## The band gap of crystals with the zinc-blende structure and selection of a candidate with the target value

Which of 9 crystals with the zinc-blende structure has a band gap of 2.092 eV, within 0.090 eV, was determined by calculating the band gap of the candidates one by one with HSEsol in VASP 6.6.1. All calculations were performed on geometries previously relaxed with r2SCAN.

The candidates are listed below together with their known mean atomic mass.

| candidate | mean atomic mass (u) |
|---|---|
| NaSb | 72.4 |
| AlSb | 74.4 |
| AlAs | 51.0 |
| SiC | 20.0 |
| InAs | 94.9 |
| CsSb | 127.3 |
| CdTe | 120.0 |
| AlP | 29.0 |
| GaAs | 72.3 |

The choice of the next candidate was based on earlier results for crystals with the zinc-blende structure, according to which a higher mean atomic mass is mostly accompanied by a smaller band gap.

The calculation for CdTe, chosen as the first candidate, yielded 1.318 eV. As the value was too low, InAs was taken next because of its lower mean atomic mass of 94.9 u. A value of 0.268 eV was obtained. With InAs, the result departed from the target despite the rule of thumb, so the mean atomic mass is evidently not decisive on its own. The search was then continued. A crystal with a lower mean atomic mass was required, since the result was too low. For SiC, with 20.0 u, the calculation yielded 2.169 eV. This crystal is therefore the one that was sought, and the search was ended.